Target: a density of 10.426 g/cm³, within 0.200 g/cm³, among 9 crystals of space group P4/mmm. Each candidate is calculated in turn with SevenNet-l3i5 in SevenNet. The candidates, with their known mean atomic mass:

```
candidate  mean atomic mass (u)
TlBiTeSe                    155
BaCaRu2O6                    48
NiRu                         80
HfW2GeO8                     62
Sr2LiAuO4                    55
Na2TaNbO6                    42
K2BiSbO6                     50
ZrAl6W                       55
Zr2SnPbO6                    60
```

Earlier results for crystals of space group P4/mmm show that those with a higher mean atomic mass mostly have a higher density, which guides the choice. We start with BaCaRu2O6, which gives 6.207 g/cm³. This is too low, so a crystal with a higher mean atomic mass is next: NiRu, at 80 u. It gives 10.748 g/cm³. To lower the result, HfW2GeO8 is chosen for its lower mean atomic mass of 62 u. It gives 9.838 g/cm³. The search closes without a hit. Its rule and the data so far call for a mean atomic mass in the range 62 u to 80 u to reach 10.426 g/cm³. No untried candidate lies in that range. The best result, from three runs, was 10.748 g/cm³ for NiRu.